### Finding the biaxial strain in the (0001) plane that gives MgZnSn2O6 (R3) the wanted volume per atom

I ran rigid-ion Morse in LAMMPS to find the biaxial strain in the (0001) plane at which MgZnSn2O6 (R3) reaches a volume per atom of 11.216 Å³. The tolerance was 0.020 Å³. The runs are limited to -1.5, -0.75, 0, +0.75 and +1.5 %.

At +0.75 %, the first result is 11.445 Å³. The current value is too high. The relevant fact here is that stretching a crystal usually gives it more volume. Following it, the next setting is -0.75 %. That run gives 11.226 Å³. That is close enough to the target of 11.216 Å³, and I stopped there.